The question addressed here is at which biaxial strain in the (001) plane the in-plane stress of ZrHf2NbO8 (Pmm2) comes to -3.56 GPa within 0.80 GPa. Calculations with SevenNet-l3i5 in SevenNet provide the answer. Runs can be carried out at -1.5, -0.75, +0.75 and +1.5 %, and at no other setting.

The opening run is made at +0.75 % and gives 3.88 GPa. It is known that more stretching needs more tensile stress. As the result so far is too high, the search moves to -1.5 %, where the value is -8.02 GPa.

A straight line through the last two runs reaches the target at about -0.66 %. The nearest available setting is -0.75 %, which gives -3.98 GPa. This satisfies the tolerance, which concludes the search.